Bulk modulus of MgZnAl4O8 (F-43m) as a function of share of Al replaced by Sc

The runs below seek the share of Al replaced by Sc at which MgZnAl4O8 (F-43m) has a bulk modulus of 185.57 GPa, within 2.00 GPa. All of them were carried out with rigid-ion Morse in LAMMPS. The settings available for runs are 25, 50, 75 and 100 %, and each run uses exactly one of them.

Starting at 75 %, the value obtained is 173.64 GPa. Because the value falls short of the target and the right direction cannot be told from a single run, a second run is placed at 50 %, with the result 186.92 GPa. That result lies close enough to the target of 185.57 GPa, and no further runs were needed. The interpolated setting for exactly 185.57 GPa lies at about 52.5 %.